The share of In replaced by Al is sought at which the transverse speed of sound of In4As3P (Pmm2) comes to 2.339 km/s (tolerance 0.050 km/s). Method: PET-OMAD-S in UPET 0.3.1. Runs can be made at 0, 25, 50, 75 and 100 % only.

The run at 0 % comes out at 2.220 km/s. Since the first run, at an end setting, already gave a value that is too low, only one side is left. Next: 25 %, giving 2.373 km/s. The result is close enough to 2.339 km/s, so the search is complete after two runs. Between the runs, an interpolation puts exactly 2.339 km/s at about 19.4 %.